Screening of crystals of space group R3 for a target formation energy

Which of 10 crystals of space group R3 has a formation energy of -2.2106 eV/atom, to within 0.0800 eV/atom, is determined by calculating one candidate after another with SevenNet-l3i5 in SevenNet.

The mean atomic mass of each candidate is already known and is listed in the following table.

| candidate | mean atomic mass (u) |
|---|---|
| Al2Ga5BiO12 | 40.2 |
| Ti3InO6 | 35.4 |
| GeSb2O6 | 45.8 |
| Ti2Al9NiPt3 | 65.5 |
| ScGa2InO6 | 39.5 |
| ScAl5N6 | 22.0 |
| FePt3Si4 | 94.2 |
| ScIn5N6 | 58.6 |
| Ga3InO6 | 42.0 |
| TiAl3O6 | 22.5 |

Earlier results for crystals of space group R3 show that those with a higher mean atomic mass mostly have a higher formation energy. This was used to guide the choice of candidates.

A first calculation is performed for TiAl3O6 and yields a formation energy of -2.9131 eV/atom. With the result below the target, ScGa2InO6 is selected next for its higher mean atomic mass of 39.5 u. This yields -2.1552 eV/atom. This is within the tolerance of the target, -2.2106 eV/atom, and this crystal is therefore identified as the one sought. The search ended after two runs.